## Screening crystals that contain silicon for a target volume per atom

The target is a volume per atom of 9.677 Å³ within 0.600 Å³. Candidates are 11 crystals that contain silicon, calculated successively with PBEsol in SIESTA.

Known values of mean atomic mass for all candidates are given below.

| candidate | mean atomic mass (u) |
|---|---|
| HfNi2Si (Pmma) | 81 |
| ZnSiN2 (R3m) | 30 |
| Ti3SiO8 (P2/m) | 25 |
| Hf2SiGeO8 (C2/m) | 49 |
| TiSi (Pnma) | 38 |
| SiSnPb2P4 (I-4) | 86 |
| CoNi4Si10 (I4/m) | 38 |
| WSiO4 (Cmmm) | 46 |
| HfSi2 (Fddd) | 78 |
| TiTaSiGe (Pm) | 82 |
| Si3Ge3Sn2 (Pm) | 67 |

For crystals that contain silicon, earlier results link a higher mean atomic mass mostly to a larger volume per atom. This guides the selection. First, TiSi is calculated: 14.596 Å³. This is too high, so a crystal with a lower mean atomic mass follows: Ti3SiO8 (25 u), giving 9.735 Å³. This crystal fulfils the requirement, and the search is complete after two runs.